# Finding the share of In replaced by Al that gives GaIn2As3 (Imm2) a chosen density

Runs in VASP 6.6.1 with PBEsol are used to find the share of In replaced by Al at which the density of GaIn2As3 (Imm2) comes to 4.207 g/cm³, to within 0.060 g/cm³. The choice is restricted to 0, 25, 50, 75 and 100 %.

First run at 0 %: the result is 5.516 g/cm³.

The first run used the setting at one end of the range, and its value was too high. Only settings on one side remain, so 50 % is next. It gives 4.939 g/cm³.

Closer, but not there yet. Going on to 75 % gives 4.594 g/cm³.

That moved towards the target without reaching it, so the next run goes further, to 100 %. It gives 4.221 g/cm³.

The result is within the tolerance. The search is complete after four runs.